Our goal is a crystal with a maximum atomic spin moment of 1.889 μB, within 0.030 μB, among 12 crystals of space group R-3m that contain cobalt. With r2SCAN in VASP 6.6.1, we calculate one candidate at a time until we find one. The crystal structures used here had been relaxed beforehand with PBE.

Before starting, we gather the density of states near the Fermi level of each candidate from earlier calculations in the following table.

```
candidate   DOS within 0.2 eV of the Fermi level (states/eV per atom)
Co3Rh                                                            0.94
CoIr                                                             1.15
CoCu3                                                            0.47
CoAg                                                             0.53
CoRh                                                             1.04
CrCo3                                                            0.82
CoPd                                                             1.10
Co3Pd                                                            0.91
CoCu                                                             0.52
Zr2Co3Os                                                         0.78
Al4CoNi2Ru                                                       0.23
Co3Ir                                                            0.90
```

For crystals of space group R-3m that contain cobalt, earlier results suggest that a higher density of states near the Fermi level mostly goes with a larger maximum atomic spin moment. This trend helps us decide which candidate to try next.

The first candidate is CoPd, and the calculation gives 2.119 μB. The result lies above the target. Following the rule of thumb, we pick a crystal whose density of states near the Fermi level is lower, namely Co3Ir (0.90 states/eV per atom), and obtain 2.013 μB. From the last two results, a linear estimate gives a density of states near the Fermi level of roughly 0.67 states/eV per atom. Among the candidates left, Zr2Co3Os is nearest with 0.78 states/eV per atom. The result is 1.479 μB. That falls short of the target, so we move to CrCo3, which has a higher density of states near the Fermi level of 0.82 states/eV per atom. The calculation gives 1.889 μB. This matches the target of 1.889 μB, so the search stops after four runs.